## Which of the crystals of space group Cmmm that contain arsenic has the lattice parameter c I was after

I wanted to find, among 13 crystals of space group Cmmm that contain arsenic, one with a lattice parameter c of 3.441 Å give or take 0.040 Å. Each candidate was calculated in turn with r2SCAN in VASP.

Here are the candidates with their known mean atomic mass:

```
candidate     mean atomic mass (u)
Al4Sb3As                      68.5
CsAsBr4                       87.9
ZrHfNi8As4                    74.2
Ga4Sb3As                      89.9
InAsO4                        42.3
CsAsI4                       119.2
CsAsCl4                       58.3
TaAsO4                        53.3
In4Sb3As                     112.4
ScAsO4                        30.6
Al2In2SbAs2P                  73.3
Al4SbAs2P                     51.3
HfNi4AsP                      74.2
```

I chose the next candidate using a trend from earlier results: for crystals of space group Cmmm that contain arsenic, a higher mean atomic mass mostly means a larger lattice parameter c.

The first candidate is HfNi4AsP, and its lattice parameter c comes out as 3.612 Å.

With the value too high, the next candidate is Al4Sb3As, with a lower mean atomic mass (68.5 u). It yields 3.454 Å.

That matches 3.441 Å, so this is the crystal I was after, found in two runs.